Tuning the density of AgMo (Cmmm) by biaxial strain in the (100) plane

At which biaxial strain in the (100) plane does the density of AgMo (Cmmm) reach 10.520 g/cm³, within 0.007 g/cm³? Calculations with r2SCAN in VASP answer this. Calculations can be done at -2, -1, 0, +1 and +2 % and at no other setting.

At 0 %, the first run gives 10.467 g/cm³. It is known that stretching a crystal usually lowers its density. With the current value too low, the search continues at -2 %, which yields 10.525 g/cm³.

With this value the target of 10.520 g/cm³ is met, and no further run is needed. By interpolation between the runs, exactly 10.520 g/cm³ corresponds to about -1.83 %.